Finding the biaxial strain in the (001) plane that gives HfTiW2Mo2 (Imm2) a target volume per atom

We looked for the biaxial strain in the (001) plane that brings the volume per atom of HfTiW2Mo2 (Imm2) to 17.66 Å³ (tolerance 0.03 Å³), calculating with WC in SIESTA. Only -2, -1, 0, +1 and +2 % can be used as settings for the runs.

The run at 0 % comes out at 17.36 Å³. The value so far is too low. Since stretching a crystal usually gives it more volume, the next run uses +2 %, which gives 17.65 Å³. That is within the tolerance of the target, so the search stops here.